The minimum direct gap of 8 crystals of space group I-42d is not yet known. One with 4.3 eV, within 0.1 eV, is wanted. They are calculated one at a time with PBEsol in GPAW 26.7.0.

Known beforehand is the mean atomic mass of every candidate:

```
candidate  mean atomic mass (u)
SiSe2                     62.01
KGaTe2                    91.01
Cd2GeO4                   51.64
KGaS2                     43.24
KGaSe2                    66.69
NaGaTe2                   86.98
NaInS2                    50.48
SrGeH2O4                  28.28
```

Earlier results on crystals of space group I-42d give a trend. Where the mean atomic mass is higher, the minimum direct gap is mostly smaller. The choice of candidate follows it. The search starts with KGaTe2. The result is 1.3 eV. The result lies below the target. Next is SrGeH2O4, with a lower mean atomic mass of 28.28 u. It gives 4.3 eV. This meets the target. SrGeH2O4 has 4.3 eV, against 4.3 eV.